**The biaxial strain in the (0001) plane at which PtSnS4 (P3m1) reaches the minimum direct gap I was after**

My question here is simple: what biaxial strain in the (0001) plane brings the minimum direct gap of PtSnS4 (P3m1) to 1.44 eV, give or take 0.01 eV? To find out, I ran rev-vdW-DF2 calculations in Quantum ESPRESSO. I could only run the calculations at -3, -2, -1 and 0 %, so the answer has to come from those settings.

I started at 0 % and got 1.40 eV. Because I had started at an extreme setting and fallen short, there was only one direction left to go. I moved to −2 % and obtained 1.51 eV. By a straight line through the last two points, the target should lie around −0.7 %. At −1 %, the nearest setting, the result is 1.44 eV. This is within the tolerance, so the search is over.